The aim is to find, among 15 crystals that contain tin, a crystal whose Debye temperature is 537.49 K to within 20.00 K. The Debye temperature was computed with MACE-MPA-0 in MACE 0.3.16, one candidate at a time.

From earlier calculations, the mean nearest-neighbour distance of each candidate is known. We list these values here.

| candidate | structure | mean nearest-neighbour distance (Å) |
|---|---|---|
| Ti6AlSnC2 | Fm-3m | 2.266 |
| GeSnBi4Te8 | C2/m | 3.043 |
| SiGeSn2O8 | P2/m | 1.900 |
| Sn2As2O7 | Fd-3m | 2.114 |
| In2CuSn2 | C2/c | 2.774 |
| SnPbBi2Cl2O4 | Amm2 | 2.497 |
| Cu4Hg2GeSnSe8 | Amm2 | 2.484 |
| Ga2Ni3Sn2 | Cm | 2.504 |
| HfSi2Ge4SnO16 | C2/m | 1.882 |
| ZrGe2SnO8 | P-1 | 1.933 |
| Zr3Sn3N8 | Imm2 | 2.134 |
| Al2GeSnO6 | R3 | 1.956 |
| Si5GeSnC5 | Cm | 1.974 |
| Co6SiGeSn | P-6 | 2.316 |
| Si3Sn | R-3m | 2.452 |

In earlier results for crystals that contain tin, the mean nearest-neighbour distance and the Debye temperature mostly move in opposite directions, so that a larger mean nearest-neighbour distance goes with a lower Debye temperature. We use this to pick candidates.

A first calculation for Co6SiGeSn gives 333.11 K.

Since the result is too low, we moved to a smaller mean nearest-neighbour distance and calculated Al2GeSnO6 (1.956 Å), obtaining 538.66 K.

This crystal is the one we were looking for, and the search ends here.